## Setting the mean nearest-neighbour distance of BaSrZrHfO6 (P2/m) through the pressure

For BaSrZrHfO6 (P2/m), a mean nearest-neighbour distance of 2.1883 Å is wanted, within 0.0020 Å. The pressure that gives it is found from r2SCAN calculations in VASP. The runs are limited to 0, 2, 4, 6 and 8 GPa.

The starting point is 8 GPa. There, 2.1798 Å is found.
6 GPa is chosen next. The reason is that the current value is too low and pressure usually brings the atoms closer together. The run at 6 GPa gives 2.1881 Å.
The target of 2.1883 Å is therefore reached within the tolerance. The search stops here.